Among 8 films with (001) faces that contain oxygen, a crystal with an electron affinity of 4.62 eV ± 0.20 eV is sought. Candidates are calculated one by one with r2SCAN in the unnamed plane-wave code. Structures: relaxed with PBE prior to the calculations reported here. The band gap of each candidate, known from earlier calculations, is listed below.

| candidate | crystal structure | film | band gap (eV) |
|---|---|---|---|
| ZnSnO3(001) | C2/m | 7.6 Å | 2.117 |
| GaInO3(001) | C2/m | 11.9 Å | 0.900 |
| MgGeO3(001) | C2/m | 11.5 Å | 1.925 |
| YTaO4(001) | P2_1 | 16.1 Å | 2.964 |
| HfO2(001) | P2_1/c | 5.3 Å | 4.755 |
| SrMgO2(001) | Pnma | 5.7 Å | 3.408 |
| VO2(001) | rutile | 4.3 Å | 0.242 |
| Mg2ZnO3(001) | Immm | 4.5 Å | 0.900 |

In earlier results for films with (001) faces that contain oxygen, band gap and electron affinity mostly move in opposite directions, with a larger band gap corresponding to a smaller electron affinity. Candidates are chosen accordingly.

The first candidate is YTaO4(001). Its electron affinity comes out as 0.72 eV. Too low. Moving to a smaller band gap, GaInO3(001) (0.900 eV) is calculated next and gives 5.88 eV. Too high. Moving to a larger band gap, MgGeO3(001) (1.925 eV) is calculated next and gives 4.70 eV. This meets the target within the tolerance, and the search among the crystals ends here.